Which crystal has an effective hole mass of 0.97 mₑ, within 0.03 mₑ? There are 11 crystals that contain selenium to choose from. We calculate the effective hole mass for one at a time, with r2SCAN+D4 in the unnamed code. We already know the minimum direct gap of every candidate from earlier calculations. The values are as follows.

| candidate | minimum direct gap (eV) |
|---|---|
| Ga4TeSe2S (P3m1) | 1.10 |
| Ga2Se2S (Imm2) | 1.92 |
| Mg3Zn2CdSe3S3 (P31m) | 2.41 |
| MgAlGaSe4 (I-4) | 2.97 |
| ZnHgSe2 (Pna2_1) | 0.54 |
| Bi2TeSeS (R3m) | 1.32 |
| BiSbSe3 (R3m) | 0.44 |
| Al2Se2S (Imm2) | 2.69 |
| In2TeSe (R3m) | 0.61 |
| MgSbSe3 (R-3) | 1.60 |
| GaInSeS (P-6m2) | 1.16 |

To choose, we look at earlier results for crystals that contain selenium. There, a larger effective hole mass mostly goes with a larger minimum direct gap.

The search begins with Al2Se2S, which gives 1.23 mₑ.

The result lies above the target. So we turn to Ga2Se2S, which has a smaller minimum direct gap of 1.92 eV. Its value is 1.08 mₑ.

Fit a straight line to the last two results. The target then lies at a minimum direct gap of roughly 1.36 eV. So we take Bi2TeSeS, whose minimum direct gap is 1.32 eV. It gives 0.54 mₑ.

A straight line through the last two results puts the target at a minimum direct gap of about 1.80 eV. Of the crystals left, MgSbSe3 comes nearest, with 1.60 eV. It gives 0.97 mₑ.

This crystal is the one we were looking for.